This part looks for the pressure that gives YSc2N3 (Immm) a change in volume per atom of -2.96 %, within 0.10 %. All runs use rev-vdW-DF2 in CP2K. Calculations are only available at the following settings: 2, 4, 6 and 8 GPa.

The starting point is 8 GPa, with a result of -3.85 %. A first run at the outermost setting gave a value that was too low. The only way to go from there is toward the other end, so we tried 4 GPa next and got -2.02 %. From a straight line through the two latest points, the target should lie near 6.1 GPa. At 6 GPa, the nearest available setting, we get -2.95 %. This meets the target of -2.96 % within the tolerance, so no further runs are needed.

Below is the full list of runs described so far, in the order in which they were made.

| pressure (GPa) | change in volume (%) |
|---|---|
| 8 | -3.85 |
| 4 | -2.02 |
| 6 | -2.95 |